Which of 10 crystals that contain germanium had a band gap of 1.6 eV, within 0.2 eV? We calculated one candidate after another with MS2 in VASP 6.6.1. Before these calculations, the crystal structures were relaxed with LDA.

The mean atomic mass was already known for each candidate and is listed below.

<table>
<tr><th>candidate</th><th>structure</th><th>mean atomic mass (u)</th></tr>
<tr><td>TiGeO4</td><td>P2_1</td><td>30.75</td></tr>
<tr><td>Mn2Al2GePb</td><td>P4mm</td><td>73.94</td></tr>
<tr><td>RbKGe2O3</td><td>R-3m</td><td>45.40</td></tr>
<tr><td>Si2GeN4</td><td>Pm</td><td>26.40</td></tr>
<tr><td>PtGe</td><td>Pnma</td><td>133.86</td></tr>
<tr><td>CoNiSiGe</td><td>Pmn2_1</td><td>54.59</td></tr>
<tr><td>ZrGeO4</td><td>P-4m2</td><td>37.98</td></tr>
<tr><td>SiGeO4</td><td>P2_1</td><td>27.45</td></tr>
<tr><td>Si2Ge2SnC</td><td>Imm2</td><td>55.36</td></tr>
<tr><td>CoNiSiGe</td><td>Pmc2_1</td><td>54.59</td></tr>
</table>

In earlier results for crystals that contain germanium, the band gap was mostly smaller when the mean atomic mass was higher. The candidates were chosen with this in mind. We started with PtGe, which gave 0.0 eV. Since the result was too low, we chose Mn2Al2GePb, with a lower mean atomic mass of 73.94 u. It gave 0.0 eV. The value fell short of the target, so we moved to a lower mean atomic mass and took RbKGe2O3 (45.40 u), which gave 1.5 eV. That matched the target of 1.6 eV, so the search stopped after three runs.